This search targets a mean nearest-neighbour distance of 2.499 Å (within 0.001 Å) for Al2SbAs (R3m), varying the biaxial strain in the (10-10) plane. All runs use MACE-MPA-0+D3(BJ) in MACE. Runs can be performed at 0, +0.8, +1.6 and +2.4 %, but not at any intermediate setting.

Starting at +0.8 %, we obtain 2.505 Å. Given that stretching a crystal usually moves its atoms apart, we step from a result that is too high to 0 %. There we find 2.499 Å. This lies within the tolerance, which completes the search.